### Determination of the pressure at which WC (WC type) attains a specified mean nearest-neighbour distance

For WC (WC type), the pressure is to be found at which the mean nearest-neighbour distance equals 2.2061 Å within 0.0007 Å. Runs are made with PET-OMat-S in UPET. Calculations are available only at the settings 0, 2.5, 5 and 7.5 GPa.

The search is begun at 0 GPa, where 2.2107 Å is found. So far the value is too high. It is known that pressure usually brings the atoms closer together, and the search is therefore moved to 5 GPa, where 2.2013 Å results. On a straight line through the last two results the target lies near 2.4 GPa. This is approximated by 2.5 GPa, which gives 2.2059 Å. The result agrees with the target, 2.2061 Å, to within the tolerance. The search is therefore stopped.